The task is to find, among 9 crystals of three elements, a crystal whose band gap is 4.1 eV within 0.2 eV. Each candidate is computed in turn with G0W0@HSE06 in VASP. Before these calculations, all structures were relaxed with a different method, PBEsol.

The table gives the known mean atomic mass of the candidates.

```
candidate,mean atomic mass (u)
ZnCd3S4 (P-43m),66
AgBiS2 (R3m),95
AgBiTe2 (R3m),143
Mg2GeO4 (spinel),26
InAgS2 (R-3m),72
ScNbF8 (Amm2),29
InAgO2 (R-3m),64
ScNbO4 (Cmmm),34
Li4SnO4 (Cmcm),23
```

To guide the choice, we use a trend from earlier results for crystals of three elements: those with a higher mean atomic mass mostly have a smaller band gap.

We begin with InAgS2 and obtain 2.4 eV. To bring the value up, the next candidate has a lower mean atomic mass: ScNbO4 (34 u). It returns 4.0 eV. Here we have found the crystal in question, and no further run is needed.